We want to find the thickness of a film with (0001) faces at which the minimum direct gap of ZnSnO3 (R-3) reaches 1.869 eV, within 0.040 eV. To answer this, we run calculations with PBEsol in GPAW 26.7.0. Our runs are limited to the settings 4.7, 9.4, 14 and 18.7 Å.

We begin with a run at 4.7 Å, which gives 2.546 eV.

I start at one end of the range, and the result is too high. This leaves settings on one side only. With 9.4 Å, the value becomes 2.130 eV.

The last step goes in the right direction but not far enough, so we move on to 14 Å. This gives 1.879 eV.

The result falls within the tolerance, so no further run is needed.